Task: find which of 13 crystals that contain cobalt has a formation energy of 0.193 eV/atom, within 0.020 eV/atom. The formation energy is calculated for one candidate at a time with LDA in VASP 6.6.1. The mean atomic mass is available for all candidates beforehand:

| candidate | mean atomic mass (u) |
|---|---|
| NbAlCo2 (P4/mmm) | 59.4 |
| TaNb3Co8 (P-4m2) | 77.6 |
| TaCo6Ge6 (P6/mmm) | 74.6 |
| CoNiSiSn (P4mm) | 66.1 |
| CoNi3Si8 (I4/mmm) | 38.3 |
| CoNiSi2 (Pmn2_1) | 43.4 |
| Fe2Co3Ni3 (P-4m2) | 58.1 |
| Fe3Co4Ni4Pt (Pmm2) | 69.4 |
| Al3Co2 (P-3m1) | 39.8 |
| CoW (WC type) | 121.4 |
| In3CoAu (P3m1) | 120.1 |
| LaCo3B (Pm-3m) | 65.3 |
| Fe3CoPt8 (P2/m) | 148.9 |

Earlier results for crystals that contain cobalt indicate that those with a higher mean atomic mass mostly have a higher formation energy, and the search uses this.

1. The search starts with NbAlCo2, whose formation energy comes out as -0.431 eV/atom.
2. Since the value is too low, the next candidate is CoW, whose mean atomic mass is higher (121.4 u). Result: 0.181 eV/atom.

This crystal is the match, found after two runs.